### Searching among sheets that contain gallium for a target band gap

We screen 14 sheets that contain gallium for a band gap of 2.18 eV, allowing 0.10 eV, with sequential r2SCAN calculations in VASP.

Earlier calculations provide the mean nearest-neighbour distance of each candidate, listed in the following table.

| candidate | mean nearest-neighbour distance (Å) |
|---|---|
| Ga3Tl3Te2Se4 | 2.5822 |
| Ga3Au3Te2Se4 | 2.4683 |
| Al5GaTe3Se3 | 2.5064 |
| AlGa3In4Se2S6 | 2.3783 |
| AlGaSeS | 2.3706 |
| Al3GaIn4Se2S6 | 2.3612 |
| AlGa2In3Se3S3 | 2.4841 |
| Al3GaIn2Se6 | 2.4661 |
| Al3GaTe4 | 2.5868 |
| Ga3Te2Se | 2.5085 |
| Ga4TeSe2S | 2.4436 |
| GaGe2SbS5 | 2.5941 |
| CrGaBr6 | 2.5145 |
| NbGaTe2Se2 | 2.5888 |

The choice of candidates follows a trend seen in earlier results for sheets that contain gallium. In these, a larger mean nearest-neighbour distance usually comes with a smaller band gap.

Our first calculation, for AlGa2In3Se3S3, gives 2.37 eV.

The value exceeds the target. We therefore choose Al5GaTe3Se3, whose mean nearest-neighbour distance is larger at 2.5064 Å, and obtain 2.15 eV.

This crystal is therefore the one we look for, and the search ends.